Goal: the share of Cu replaced by Zn at which the lattice parameter a of AlGaCu2S4 (I-42m) reaches 5.396 Å, within 0.005 Å. Calculations with PET-OMat-S in UPET 0.3.1 answer this. Only the settings 0, 6.25, 10 and 25 % are available for runs.

The first result, at 0 %, is 5.289 Å. Result of the first run: too low, at the end of the range of settings. The search therefore continues on the one remaining side, with 6.25 %, which gives 5.303 Å. Still short of the target after a step in the right direction. The next run, at 10 %, gives 5.313 Å. The last step went the right way but not far enough, so the next run is at 25 %, further on. It gives 5.395 Å. The target, 5.396 Å, is met within tolerance. Search complete.